The goal is a minimum direct gap of 8.6 eV, within 0.2 eV, and the candidates are 13 crystals with the rock-salt structure. Calculations with PBE in FLEUR are done for one candidate at a time. All calculations used structures that had been relaxed beforehand with PBEsol.

Each candidate's mean atomic mass is already available and is shown in the table below.

```
candidate  mean atomic mass (u)
CaO                        28.0
KF                         29.0
ZnO                        40.7
SrSe                       83.3
CuCl                       49.5
RbBr                       82.7
YN                         51.5
AgBr                       93.9
PbS                       119.6
KCl                        37.3
NaCl                       29.2
CaSe                       59.5
BeO                        12.5
```

Earlier results for crystals with the rock-salt structure show that those with a higher mean atomic mass mostly have a smaller minimum direct gap. This guides the choice of candidates.

The first candidate is CaO, and its minimum direct gap comes out at 4.0 eV. Since the value is too low, the next choice is BeO, with a lower mean atomic mass of 12.5 u. The result is 8.7 eV. That value is close enough to 8.6 eV, so this crystal is the one sought, found after two runs.